The aim is to find, by calculation with PET-OMat-S in UPET, the biaxial strain in the (001) plane for which the density of NdS (rock salt) equals 5.93 g/cm³ within 0.02 g/cm³. Calculations are available at -2, -1, 0, +1 and +2 % and at no other settings.

A first calculation is made at 0 % and returns 6.15 g/cm³.

The value so far is too high. Since stretching a crystal usually lowers its density, the next setting is +2 %, which gives 5.94 g/cm³.

This lies within the tolerance of the target, and the search ends after two runs.